This search goes through 12 crystals that contain hafnium, calculating one effective electron mass at a time with LDA in SIESTA, until one comes within 0.020 mₑ of 0.529 mₑ. For the structure relaxation, PBE+D3(BJ) was used, which is not the method behind the values shown here.

For each candidate we already have the minimum direct gap from previous calculations:

| candidate | minimum direct gap (eV) |
|---|---|
| HfTi3N4Cl4 (Cmm2) | 0.7 |
| ZrHfSnS6 (P3m1) | 1.4 |
| ZrHfI2N2 (R3m) | 1.8 |
| ZrHfSeS3 (P3m1) | 1.0 |
| HfTi2GeO8 (Pmm2) | 2.1 |
| HfSnSe3S (P3m1) | 0.9 |
| ZrHfSeS5 (Pm) | 0.9 |
| ZrHfTi2O8 (Pmm2) | 2.2 |
| ZrHfGe2O8 (Pmm2) | 0.9 |
| HfS2 (CdI2 type) | 1.6 |
| ZrHfSi2O8 (Pmm2) | 2.9 |
| Hf4SeS7 (P3m1) | 0.8 |

Earlier results for crystals that contain hafnium show that those with a larger minimum direct gap mostly have a larger effective electron mass. We use this to guide the choice of the next candidate.

A first calculation for Hf4SeS7 gives 0.485 mₑ. Too low. The next choice is HfSnSe3S, with a larger minimum direct gap of 0.9 eV, and it yields 0.374 mₑ. Here the rule of thumb fails: the result for HfSnSe3S lies further from the target. Other things besides the minimum direct gap matter, and we go on. Since the result is below the target, we look for a larger minimum direct gap. ZrHfSnS6, at 1.4 eV, gives 0.495 mₑ. The linear estimate from the last two results is a minimum direct gap of about 1.5 eV. The closest remaining candidate is HfS2, with 1.6 eV, and it yields 0.526 mₑ. That is close enough to 0.529 mₑ, and the search among the crystals is complete.